The longitudinal speed of sound of crystals of three elements: looking for a match

The task is to find, among 14 crystals of three elements, one whose longitudinal speed of sound equals 3.92 km/s to within 0.20 km/s. Candidates are calculated one after another with PET-OMat-S, using UPET. Previous calculations have established the mean nearest-neighbour distance of all the candidates, which are summarised in the table below.

```
candidate         mean nearest-neighbour distance (Å)
Ta3VC4 (C2/m)                                    2.18
TiNbAl6 (P4/mmm)                                 2.72
MgNiTe4 (P2_1/c)                                 2.68
Ag4Pt3Ir (P-6m2)                                 2.78
KMnAs (P4/nmm)                                   2.77
AlCuRh (Pmmm)                                    2.50
Co5CuPt2 (P3m1)                                  2.52
YNbO4 (Cmmm)                                     2.05
Zn2TeSe (P4/mmm)                                 2.78
Al2NiCu (P-6m2)                                  2.50
Ni5PdSn2 (Pmm2)                                  2.59
TiNb4N5 (C2/m)                                   2.16
V2FePd (P4/mmm)                                  2.53
Mn2CrCo (Pmm2)                                   2.45
```

Previous results for crystals of three elements reveal that the mean nearest-neighbour distance and the longitudinal speed of sound tend to move in opposite directions, those with a larger mean nearest-neighbour distance mostly having a lower longitudinal speed of sound. This helps to narrow the search.

Calculated first, YNbO4 has a longitudinal speed of sound of 7.21 km/s. The result exceeds the target, and the search turns to a larger mean nearest-neighbour distance. The choice is V2FePd, at 2.53 Å, which yields 5.76 km/s. With the value above the target, Ag4Pt3Ir is chosen for its larger mean nearest-neighbour distance of 2.78 Å. Its result is 3.98 km/s. This crystal fulfils the requirement, and no further candidates need to be examined.